Finding the biaxial strain in the (001) plane that gives Si2GeN4 (Cc) a target mean nearest-neighbour distance

The question is which biaxial strain in the (001) plane brings the mean nearest-neighbour distance of Si2GeN4 (Cc) to 1.742 Å within 0.002 Å. I calculate this with PBE in VASP. The available settings are -3, -2, -1 and 0 %, and I have no runs between them.

I start at −3 %, which gives 1.739 Å. So far the result is too low, and stretching a crystal usually moves its atoms apart. I therefore tried −1 % next and got 1.755 Å. Since the target falls between the runs at −3 % and −1 %, I run next at −2 % in between and get 1.747 Å. I could not find a setting within the tolerance. −3 % and −2 % are adjacent settings whose results bracket 1.742 Å, yet both miss it. −3 % comes closest, at 1.739 Å. Interpolating linearly between them puts the target at about −2.6 %.